### Searching crystals of space group R-3m for a target minimum optical phonon frequency

Search among 10 crystals of space group R-3m for a minimum optical phonon frequency of 228 cm⁻¹ within 6 cm⁻¹, calculating one candidate at a time with LDA in CP2K 2026.2. The candidates, with mean atomic mass as already known:

| candidate | mean atomic mass (u) |
|---|---|
| GaAs | 72 |
| RbLaS2 | 72 |
| In2Te3 | 122 |
| RbYS2 | 60 |
| ScAlN2 | 25 |
| AgBiSe2 | 119 |
| CoNiO2 | 37 |
| GaInN2 | 53 |
| Pb2TeSe | 155 |
| ZnGeTe2 | 98 |

The choice is guided by earlier results for crystals of space group R-3m: where the mean atomic mass is higher, the minimum optical phonon frequency is mostly lower.

AgBiSe2 first: 74 cm⁻¹. The value lies below the target, and a candidate with a lower mean atomic mass is taken: ScAlN2 (25 u), which gives 224 cm⁻¹. That meets the target. The search ends with this crystal after two runs.